The target is a mean nearest-neighbour distance of 2.15 Å, with a tolerance of 0.04 Å, and the candidates are 12 crystals of two elements. Their mean nearest-neighbour distance is calculated individually with SevenNet-0 in SevenNet 0.13.0. The mean atomic mass of each candidate is already known and is listed in the following table.

```
candidate,mean atomic mass (u)
InBi2 (P6/mmm),178
W2Mo (CdI2 type),155
Si7C (P-4m2),26
CoCu (WC type),61
NbO2 (P4_2/mnm),42
CO2 (P6_322),15
PdSn4 (Ccce),116
Pd8Mo (I4/mmm),105
OsB2 (Pmmn),71
Sc2O3 (P-3m1),28
BeSe (wurtzite),44
TaBe12 (I4/mmm),22
```

For crystals of two elements, previous calculations indicate that the mean nearest-neighbour distance is mostly larger where the mean atomic mass is higher. The candidates are selected on this basis.

Starting with BeSe, one obtains 2.25 Å.

The value lies above the target. Choosing a lower mean atomic mass, the next candidate is Sc2O3 at 28 u, giving 2.11 Å.

Since this crystal matches the target of 2.15 Å, the search concludes with it.